# Screening of crystals of four elements for a target band gap

Calculations with HSE06 in the unnamed plane-wave code are used to find, among 10 crystals of four elements, a crystal whose band gap equals 0.897 eV to within 0.200 eV. Only one candidate is calculated at a time. Structural relaxation was carried out with r2SCAN before the calculations reported here. Known values of the mean atomic mass are collected for every candidate in the table below.

```
candidate     structure  mean atomic mass (u)
Zn5TeSe3S          Imm2                  72.3
LuAl2InO6        P4/mmm                  44.0
Ga4Co6Ge3Sn          C2                  69.2
AgSiBO4             I-4                  30.1
Cd4SnTe2S3         I4mm                  92.0
Ga3InAs2P2         P3m1                  67.0
ZrTi2Zn3N6         P31m                  38.9
Ni3Pt5Si8Ge8     I4/mmm                  81.5
CsLiCdF4         P4/mmm                  46.9
Ba2TiSnO6        P4/mmm                  53.7
```

Among crystals of four elements, earlier results indicate that the band gap is mostly smaller where the mean atomic mass is higher. This trend was used in selecting candidates.

1. The first candidate is AgSiBO4, for which a band gap of 4.448 eV is obtained.
2. A crystal with a higher mean atomic mass is required because the result lies above the target. Ga3InAs2P2, with a mean atomic mass of 67.0 u, is calculated next and gives 0.929 eV.

This is within the tolerance of the target, 0.897 eV, and this crystal is therefore identified as the one sought. The search ended after two runs.